The task is to find the strain along [001] under uniaxial stress at which Ge3SnTe4 (C2/m) has a uniaxial stress of −0.78 GPa. A deviation of 0.08 GPa is allowed. Each run uses PET-MAD-S 1.6 in UPET. Only a fixed set of settings is available. These are -1.6, -0.8, +0.8 and +1.6 %.

At +0.8 %, the first run gives 0.41 GPa. Our value is too high. It is known that more stretching needs more tensile stress. This points to −0.8 % as the next setting. With −0.8 %, the value is −0.40 GPa.

The last two runs give a linear estimate of about −1.55 %. The nearest available setting is −1.6 %. There we get −0.83 GPa. The result agrees with −0.78 GPa within the tolerance. The search ends after three runs.